We want a crystal with a formation energy of −0.57 eV/atom, to within 0.05 eV/atom, from a list of 9 crystals of space group I4/mmm. The calculations, with PBEsol in VASP, go one candidate at a time. The mean atomic mass of every candidate is already known and is listed in the table below.

```json
[
  {"candidate": "SrVP2", "mean atomic mass (u)": 50.13},
  {"candidate": "Zr2HfO6", "mean atomic mass (u)": 50.77},
  {"candidate": "Pt5Ir4", "mean atomic mass (u)": 193.81},
  {"candidate": "Co4NiGe10", "mean atomic mass (u)": 68.05},
  {"candidate": "ZrCd3", "mean atomic mass (u)": 107.11},
  {"candidate": "ZnRe2", "mean atomic mass (u)": 145.93},
  {"candidate": "Cs5Cd2As3", "mean atomic mass (u)": 111.41},
  {"candidate": "RbI3", "mean atomic mass (u)": 116.54},
  {"candidate": "YNi2P2", "mean atomic mass (u)": 53.65}
]
```

The choice of candidates is guided by what earlier results show for crystals of space group I4/mmm: a higher mean atomic mass usually comes with a higher formation energy. Starting with ZrCd3, we find a formation energy of −0.10 eV/atom. The result is above the target. Turning to a crystal with a lower mean atomic mass, we pick Co4NiGe10 (68.05 u) and get −0.22 eV/atom. To bring the value down toward the target, we take YNi2P2, with a lower mean atomic mass of 53.65 u. Its result is −1.13 eV/atom. So the search ends without finding the crystal it was looking for. Taken together, the earlier results and the search rule narrow the mean atomic mass down to between 53.65 u and 68.05 u, a window that none of the remaining candidates enters. The nearest approach to the target of −0.57 eV/atom was made by Co4NiGe10, with −0.22 eV/atom.